**InSb (zinc blende): finding the right strain along [001] under uniaxial stress for a target transverse strain**

Here's the question. At what strain along [001] under uniaxial stress does the transverse strain of InSb (zinc blende) reach -0.3 %, within 0.1 %? We answer it with PBE calculations in VASP 6.6.1. Runs are possible at -2, -1, +1 and +2 %. That's the full list.

First run: +2 %. Result: -0.7 %.
Right now we are too low. Here is the physics: a crystal that is stretched in one direction usually shrinks across it. That points to +1 %. The result is -0.3 %.
That is close enough to -0.3 %. The search is done after two runs.